This section asks which pressure gives CuRh2Se4 (spinel) a lattice parameter a of 10.16 Å, within 0.02 Å. Each run is an r2SCAN calculation in VASP. We can run calculations at 0, 5, 10, 15 and 20 GPa, and at no other settings.

Our first run is at 0 GPa and gives 10.31 Å. So far the value is too high. Since pressure usually shortens the lattice parameters, the next run moves to the side that this points to, with 5 GPa, and gives 10.16 Å. With the result inside the tolerance around the target of 10.16 Å, the search is complete.